It was to be found at which pressure the density of ZrTi2N3 (P-3m1) comes to 6.37 g/cm³, within 0.01 g/cm³. For this, calculations were run with PBEsol in the unnamed code. Runs can only be carried out at the following settings: 0, 2.5, 5 and 7.5 GPa.

A value of 6.31 g/cm³ was obtained from the first run, at 2.5 GPa.

It is known that pressure raises the density. With the current value too low, the search was therefore moved to 7.5 GPa, where 6.42 g/cm³ was found.

By a linear estimate through the last two runs, about 5.2 GPa would be needed. At 5 GPa, the nearest setting available, 6.37 g/cm³ was obtained.

The target of 6.37 g/cm³ is met within the tolerance, so no further runs were needed.